We want the biaxial strain in the (001) plane at which HfTi6N7 (I4/mmm) has an in-plane stress of -7.544 GPa, within 1.000 GPa. To find it, runs are made with PBEsol in Quantum ESPRESSO. Runs are possible at -2, -1, +1 and +2 % and at no other settings.

A first calculation at -2 % yields -16.264 GPa.

So far the result is too low. Given that more stretching needs more tensile stress, the setting on the side indicated is -1 %, and it yields -7.547 GPa.

The result falls within the tolerance, so no further runs are needed. In all, two runs were made.